The aim is to find, among 10 crystals that contain tin, a crystal whose elastic constant C12 is 63.2 GPa to within 4.0 GPa. Candidates were calculated one after another using MACE-MPA-0 in MACE.

Values of the mean nearest-neighbour distance from earlier calculations are available for all candidates and are shown in the table.

\begin{tabular}{lr}
\hline
candidate & mean nearest-neighbour distance (Å) \\
\hline
AuSn (NiAs type) & 2.8685 \\
ZrGe5Sn4 (R3m) & 2.6140 \\
LiTlSnSb2 (P-4m2) & 3.0044 \\
Sn2PbO4 (P4\_2/mbc) & 2.1959 \\
SnSb7 (R3m) & 2.9237 \\
GaCuSiSnO6 (R3) & 1.8880 \\
Ni4CuAuSn2 (R-3m) & 2.5655 \\
AuSn3 (I4/mmm) & 3.2528 \\
Y4Hf3SnO14 (R-3m) & 2.1280 \\
Cd2Sn2Te3Se (P4/mmm) & 3.0354 \\
\hline
\end{tabular}

Among crystals that contain tin, a larger mean nearest-neighbour distance has in earlier results mostly gone together with a lower elastic constant C12, and the search makes use of this. The first candidate is LiTlSnSb2, whose elastic constant C12 comes out as 20.3 GPa. As the result falls short of the target, the search moves to a smaller mean nearest-neighbour distance. The next candidate, Ni4CuAuSn2 (2.5655 Å), yields 125.9 GPa. Linear estimate from the last two points: target at a mean nearest-neighbour distance of about 2.8261 Å. Closest remaining candidate: AuSn, at 2.8685 Å. Result: 71.0 GPa. The last two results define a straight line. It reaches the target at a mean nearest-neighbour distance of about 2.9115 Å. Among those left, SnSb7 is closest, at 2.9237 Å, and gives 26.7 GPa. With four runs completed, the search is closed without a result. The wanted crystal is expected to have a mean nearest-neighbour distance somewhere between 2.8685 Å and 2.9237 Å, according to the results and the rule followed throughout, and no untried candidate meets this condition. The closest value was 71.0 GPa, found for AuSn.